The aim is to find the strain along [0001] under uniaxial stress at which AgBiO3 (R-3) has a density of states near the Fermi level of 0.62 states/eV per atom, to within 0.01 states/eV per atom. Calculations use r2SCAN in VASP 6.6.1. Only the settings 0, +1.2, +2.4 and +3.6 % can be computed, and the search is restricted to them.

We start at +2.4 % and obtain 0.59 states/eV per atom.

The first value is too low, and one point gives no direction. The run at +1.2 % returns 0.62 states/eV per atom. That meets the target of 0.62 states/eV per atom within the tolerance. The search ends after two runs.